**Which of the crystals that contain gallium reaches a given band gap**

Which of 13 crystals that contain gallium has a band gap of 2.603 eV, within 0.200 eV? We calculate the band gap with mBJ in VASP 6.6.1, one candidate after another. A relaxation with PBEsol provides the crystal structures used here.

For all candidates, the mean atomic mass is known in advance, as the following table shows.

| candidate | mean atomic mass (u) |
|---|---|
| Al3GaO6 (Pm) | 24.67 |
| Mg3AlGaO6 (R3m) | 24.15 |
| GaIn2N3 (P-3m1) | 56.90 |
| Sr2GaSbO6 (P4/mbm) | 46.27 |
| AlGaInSb3 (Imm2) | 96.13 |
| SrGaGeH (P3m1) | 57.75 |
| Ti3Ga (P6_3/mmc) | 53.33 |
| YSc2Ga3N6 (P3m1) | 39.34 |
| NbGaO4 (Cmmm) | 37.77 |
| GaSb (wurtzite) | 95.74 |
| Ga4As3P (Amm2) | 66.83 |
| GaIn3O6 (R3) | 51.02 |
| AlGa4N5 (I-4) | 37.59 |

Earlier results establish a rule that holds for crystals that contain gallium: as the mean atomic mass rises, the band gap mostly falls. This rule steers the search. The first candidate is YSc2Ga3N6, and its band gap comes out as 1.721 eV. We continue with Al3GaO6, whose mean atomic mass is lower at 24.67 u, because the last result is too low. This yields 5.117 eV. The last two results, joined by a straight line, point to a mean atomic mass of about 35.53 u. Among the candidates left, AlGa4N5 with 37.59 u is nearest, and its result is 3.340 eV. We continue with NbGaO4, whose mean atomic mass is higher at 37.77 u, because the last result is too high. This yields 2.651 eV. The result matches the target within the tolerance, which identifies this crystal as the one sought.